### Locating a crystal with a given work function among films that contain silicon

In this exercise, the work function of 8 films that contain silicon is calculated one candidate at a time, using PBE in GPAW 26.7.0, until one comes within 0.06 eV of 3.31 eV. Earlier calculations have already provided the mean nearest-neighbour distance for all the candidates, which are listed here.

```
candidate         crystal structure                    film  mean nearest-neighbour distance (Å)
MnSi(001)                     P2_13                   9.0 Å                               2.3405
YNi2Si2(100)                 I4/mmm                   7.9 Å                               2.3955
Ti2SiGe3(100)                    C2                   8.7 Å                               2.5773
BaScSiGe(010)                  Amm2                   4.3 Å                               2.7522
SiC(10-10)                NiAs type                  12.5 Å                               2.0119
SiSn2C(11-20)                  P3m1                   5.9 Å                               2.2845
Ti3Pt3SiGe2(100)              I-4m2                   4.2 Å                               2.4883
Al2WMoSi2(100)                    –  8 Å, Al at the surface                               2.6073
```

To guide the choice, we rely on earlier results for films that contain silicon: where the mean nearest-neighbour distance is larger, the work function is mostly smaller.

We start with Ti2SiGe3(100). Its work function is calculated to be 4.21 eV. This is too high, so the next candidate should have a larger mean nearest-neighbour distance: BaScSiGe(010), with 2.7522 Å. It gives 3.14 eV. Too low. A smaller mean nearest-neighbour distance should help, so Al2WMoSi2(100) is next, with a mean nearest-neighbour distance of 2.6073 Å. It gives 3.29 eV. As this falls within the tolerance, the search ends with this crystal, after three runs in total.